### Screening of crystals that contain nitrogen by density

Target: density of 10.4 g/cm³, within 0.3 g/cm³, among 12 crystals that contain nitrogen. Method PW91, program SIESTA, one candidate per run.

Already available for all candidates is the mean atomic mass:

```
candidate,mean atomic mass (u)
TiMoN2 (P-6),43
Zr2HfCN2 (I4mm),67
ScInN2 (P3m1),47
Al2GaN3 (P3m1),28
TaVN2 (Imm2),65
NbMoN2 (P-6),54
Hf2TiC2N (P-3m1),74
TaMoN2 (P-6),76
YScN2 (C2/m),40
Sr2ZnN2 (I4/mmm),54
Hf4AlN3 (P6_3/mmc),98
Sc2InN3 (I4/mmm),41
```

The selection was guided by earlier results for crystals that contain nitrogen, according to which those with a higher mean atomic mass mostly have a higher density.

The first candidate is TiMoN2. Its density comes out as 6.7 g/cm³. To raise the value, Zr2HfCN2 is calculated (mean atomic mass 67 u, higher): 9.0 g/cm³. A straight line through the last two results puts the target at a mean atomic mass of about 82 u. Of those left, TaMoN2 comes nearest (76 u) and gives 11.2 g/cm³. The target corresponds, by a straight line through the two latest results, to a mean atomic mass of about 73 u. Hf2TiC2N is closest at 74 u. It gives 10.6 g/cm³. The crystal sought is therefore this one. No further candidates were examined.